Task: find the strain along [010] under uniaxial stress at which the minimum direct gap of MgSiO3 (C2/m) reaches 4.349 eV, within 0.010 eV. Calculations use PBEsol in VASP. All structures were first relaxed with PBE and then used as input. Runs can only be made at the following settings: 0, +0.75, +1.5 and +2.25 %.

At 0 %, the first calculation yields 4.636 eV. Setting +0.75 % was chosen next. The first run, at the end of the available range, had given a value above the target, which leaves only settings on one side. The run with +0.75 % gives 4.540 eV. By a linear estimate the target lies at about +2.24 %. The nearest setting, +2.25 %, is run next and gives 4.348 eV. The search ends here, since the result is close enough to the target. Total: three runs.